Crystals that contain sodium: selecting by minimum direct gap

The task is to find, among 8 crystals that contain sodium, one with a minimum direct gap of 6.477 eV, within 0.100 eV. Candidates are calculated one by one with LAK in VASP. A relaxation with r2SCAN preceded these calculations. The mean atomic mass of each candidate is already known:

```
candidate	mean atomic mass (u)
NaCdBO3 (C2/c)	32
NaAgO (I4/mmm)	49
NaLaTi2O6 (Imm2)	35
NaLaZr2O6 (Pmma)	44
NaNbO3 (cubic perovskite)	33
NaBiTe2 (I4_1/amd)	122
NaTeHO4 (P2_1/c)	31
NaP3H2O9 (P-1)	17
```

For crystals that contain sodium, a higher mean atomic mass mostly goes with a smaller minimum direct gap. We use this to pick the next candidate.

The search begins with NaCdBO3, whose minimum direct gap is 2.824 eV. The value falls short. The choice moves to a lower mean atomic mass: NaP3H2O9, at 17 u. It gives 6.519 eV. This crystal matches the target 6.477 eV. The search stops after two runs.